The lattice parameter a of V4Zn5 (I4/mmm) as a function of share of Zn replaced by In: locating the target

The question for V4Zn5 (I4/mmm) is at which share of Zn replaced by In its lattice parameter a reaches 8.794 Å, within 0.006 Å. We are answering it with PBEsol calculations in Quantum ESPRESSO. Runs are only possible at 0, 6.67, 10 and 20 %.

The first run, at 6.67 %, gives 8.768 Å. Since the value is too low and one run can't show the direction, we checked 0 % as well, which gives 8.707 Å.

Drawing a straight line through the last two results puts the target near 9.5 %. We ran the closest available setting, 10 %, and got 8.791 Å. That result falls inside the tolerance, which completes the search.